Searching crystals that contain titanium for a given minimum direct gap

Which of 8 crystals that contain titanium has a minimum direct gap of 2.519 eV, within 0.030 eV? This is answered by calculating the minimum direct gap of one candidate at a time, with LDA+U in Quantum ESPRESSO. All crystal structures in this set come from an earlier relaxation with PBE.

The search uses the mean atomic mass of each candidate, already known and given in this table.

```
candidate	structure	mean atomic mass (u)
ZrHfTi2S8	Cmm2	51.8
TiSi2O6	C2	22.2
ZrHfTi2O8	Cmm2	41.1
MgTiO3	I4/mcm	24.0
Ti2SnPb3O9	Pm	65.3
BaSrZrTiO6	Pmmm	46.0
Ba3Ti2SnO9	Amm2	51.4
KLaTi2O6	Amm2	37.0
```

Among crystals that contain titanium, earlier results suggest that the minimum direct gap mostly falls as the mean atomic mass rises. The search uses this to choose the next candidate.

First, TiSi2O6 is calculated. Its minimum direct gap is 4.321 eV. To bring the result down, the search picks a crystal with a higher mean atomic mass: BaSrZrTiO6 (46.0 u). It gives 2.535 eV. This is the crystal that was looked for, found after two runs.